**Matching a wanted transverse speed of sound within a set of crystals of space group P-43m**

The target is a transverse speed of sound of 5.4 km/s, within 0.2 km/s. There are 15 crystals of space group P-43m to choose from. Each is calculated in turn with r2SCAN in VASP. The volume per atom of every candidate is known from earlier calculations. We list them below.

```
candidate    volume per atom (Å³)
InB3N4                       8.07
Al3InP4                     21.65
Ga4As3P                     22.10
Mg4Te3Se                    31.68
Ga4PN3                      13.41
CdHg3Te4                    35.52
Al4As3P                     22.23
Ag4Br3Cl                    29.45
Sr4H7F                      16.66
In4SbAs3                    30.17
GaAl3As4                    22.84
Nb4Co4SiGe3                 15.03
NbAg3S4                     27.61
B4As3P                      13.16
GaB3N4                       7.18
```

We choose candidates using a trend in earlier results for crystals of space group P-43m. In these, the transverse speed of sound is mostly lower when the volume per atom is larger. The first candidate is Ag4Br3Cl. Its transverse speed of sound comes out at 0.6 km/s. Too low. A crystal with a smaller volume per atom is next. GaB3N4 has 7.18 Å³ and gives 7.3 km/s. A straight line through the last two points suggests a volume per atom of about 13.50 Å³. The candidate left that comes nearest is Ga4PN3, with 13.41 Å³. It gives 4.1 km/s. A linear estimate from the last two results gives a volume per atom of about 10.88 Å³. The closest remaining candidate is B4As3P, at 13.16 Å³. It gives 5.5 km/s. This matches the target of 5.4 km/s. The search stops with this crystal.